This entry determines, by calculations with HSE06@PBE in GPAW, the shear strain between [11-20] and [1-100] that brings the band gap of AlIn5As3P3 (P3m1) to 0.986 eV within 0.010 eV. All structures used here had first been relaxed with PBEsol. The available runs are limited to the settings 0, +1.8, +3.6 and +5.4 %.

The initial run is made at 0 % and gives 1.043 eV. At the extreme setting used first, the value was too high. This leaves only the settings on one side to be tried. The run at +3.6 % gives 0.900 eV. Linear estimation from the last two runs suggests +1.4 %. Taking the nearest available setting, +1.8 %, one obtains 0.982 eV. The result meets the target within the tolerance, and the search stops here, after three runs.

For reference, the runs are set out below in the order in which they were made.

```
strain (%)  band gap (eV)
0                   1.043
3.6                 0.900
1.8                 0.982
```